Which of 14 crystals of space group C2 has a formation energy of -0.484 eV/atom, within 0.080 eV/atom? The formation energy is calculated with PBEsol in VASP, one candidate at a time. The mean atomic mass is known for every candidate. It is given below:

| candidate | mean atomic mass (u) |
|---|---|
| Ta2FeCuO7 | 53.9 |
| Zn2CdO3 | 48.5 |
| TiTaSi3Ge | 64.3 |
| Cd2Si2SbAs3 | 78.4 |
| BiSbSe3 | 113.5 |
| ZnCdCu4Sn2S8 | 57.9 |
| Sn4Pb6Te6Se3S | 137.6 |
| Cd2Sn2AsP3 | 78.8 |
| ZrSi4GeO12 | 26.0 |
| In4CuAuSn4 | 119.5 |
| TaNbAl6 | 54.5 |
| AuBiP2O7 | 52.7 |
| AuPtSn6Bi2 | 152.2 |
| AgAuSb3 | 134.0 |

Earlier results for crystals of space group C2 show that a higher mean atomic mass mostly goes with a higher formation energy. This guides the choice among these candidates. We start with ZrSi4GeO12, which gives -2.727 eV/atom. The result is below the target, so we pick a crystal with a higher mean atomic mass. This is AgAuSb3, with 134.0 u. It yields 0.070 eV/atom. A straight line through the last two results puts the target at a mean atomic mass of about 112.6 u. Of the remaining candidates, BiSbSe3 comes nearest, at 113.5 u. It gives -0.232 eV/atom. This is too high. The next candidate should have a lower mean atomic mass. Cd2Sn2AsP3, at 78.8 u, gives -0.083 eV/atom. With Cd2Sn2AsP3, the value went the wrong way. The mean atomic mass alone does not decide the outcome. We go on. Since the result is too high, the next choice is ZnCdCu4Sn2S8, with a lower mean atomic mass of 57.9 u. The calculation gives -0.458 eV/atom. This crystal is the one we were looking for. The search ends after five runs.